At which biaxial strain in the (111) plane does the in-plane stress of Li2AuSn (F-43m) come to −3.73 GPa, within 0.40 GPa? Calculations with PBEsol, run in VASP 6.6.1, are used to settle this. No runs can be made between the listed settings, which are -2.4, -1.2, +1.2 and +2.4 %.

At −1.2 %, the starting point, the result is −1.85 GPa. The latest result is too high. The next setting is taken from the side indicated by the fact that more stretching needs more tensile stress, so the search proceeds to −2.4 %, where the value is −3.82 GPa. Since the result falls inside the tolerance, the search is complete after two runs. If the results are interpolated, exactly −3.73 GPa corresponds to a setting of about −2.35 %.